### Determination of the strain along [1-100] under uniaxial stress required for a given mean nearest-neighbour distance of Zn2CdS3 (P3m1)

For Zn2CdS3 (P3m1), the strain along [1-100] under uniaxial stress is sought at which the mean nearest-neighbour distance equals 2.3774 Å within a tolerance of 0.0005 Å. The calculations use PET-OMat-S in UPET. At settings other than -3.6, -2.4, -1.2 and 0 %, no runs could be done.

The first run, at 0 %, gives 2.3868 Å. The current result is too high, and stretching a crystal usually moves its atoms apart. This fixes the side on which the next setting is chosen. At -1.2 % the calculation gives 2.3836 Å. By a linear estimate based on the last two runs, the target lies at about -3.5 %. The next run is therefore at -3.6 %, with the result 2.3776 Å. The result therefore agrees with the target of 2.3774 Å within the tolerance, and no further run is needed.

For reference, the complete sequence of runs is given below.

| strain (%) | mean nearest-neighbour distance (Å) |
|---|---|
| 0 | 2.3868 |
| -1.2 | 2.3836 |
| -3.6 | 2.3776 |